**Choice of the biaxial strain in the (0001) plane for a prescribed maximum zone-centre phonon frequency without LO shift of Sb2S3 (R-3m)**

The target is a maximum zone-centre phonon frequency without LO shift of 292 cm⁻¹ ± 1 cm⁻¹ for Sb2S3 (R-3m). The biaxial strain in the (0001) plane is varied and each setting is evaluated with PBE+D3(BJ) in CP2K 2026.2. Calculations are available only at the following settings: -2.4, -1.2, 0, +1.2 and +2.4 %.

The first setting, +1.2 %, yields 285 cm⁻¹. The result is below the target. A single run does not indicate the direction, so -1.2 % is tested next, giving 300 cm⁻¹. The linear estimate is +0.1 %. The nearest setting, 0 %, is calculated next and gives 292 cm⁻¹. The target of 292 cm⁻¹ is thus reached within tolerance after three runs.